# Searching crystals of four elements for a given band gap

Search among 10 crystals of four elements for a band gap of 2.47 eV, within 0.10 eV. Each band gap is calculated separately, with optB86b-vdW in VASP 6.6.1. Structures: relaxed first with PBE, a separate method.

Candidates and their known mean atomic mass:

```
candidate,mean atomic mass (u)
In4SbAs2P (Cm),95.2
CrAlFeSb (P2_1),64.1
Sr2ZrVS6 (P-3m1),51.0
Sr2SbPO6 (Fm-3m),42.4
SrMoGeO6 (P312),39.1
SrTi2PbO6 (Pmm2),48.7
Sc2GeTe3Se (Imm2),89.2
KScNb2O6 (P4/mmm),36.6
MgAlInO4 (R3m),32.9
YScAl2O6 (P2_1/c),28.4
```

Earlier results for crystals of four elements show a trend. Those with a higher mean atomic mass mostly have a smaller band gap. This guides the choice.

CrAlFeSb is calculated first. It gives 0.00 eV. Too low. Next comes a crystal with a lower mean atomic mass, YScAl2O6 (28.4 u). Result: 3.34 eV. By a linear estimate the target lies at a mean atomic mass near 37.7 u. Among those left, KScNb2O6 is closest (36.6 u). Its result: 0.00 eV. Linear estimate from the last two results: a mean atomic mass of about 30.5 u. The nearest remaining candidate is MgAlInO4 (32.9 u). Result: 2.48 eV. That is close enough to 2.47 eV. This crystal is the answer.